Finding the biaxial strain in the (001) plane that gives Hf4CuAu (C2/m) the wanted mean nearest-neighbour distance

The question here is at which biaxial strain in the (001) plane the mean nearest-neighbour distance of Hf4CuAu (C2/m) reaches 2.8756 Å, within 0.0030 Å. Calculations with PBE in GPAW are used to answer it. Calculations can be run only at the following settings: -3, -2, -1 and 0 %.

We start at -1 %, which gives 2.8934 Å. The value so far is too high. Since stretching a crystal usually moves its atoms apart, the next run moves to -3 %, which gives 2.8590 Å.

Drawing a straight line through the last two results gives about -2.0 % for the target. The closest setting that can be run is -2 %. It gives 2.8761 Å. The value falls within the tolerance of the target, which completes the search in three runs.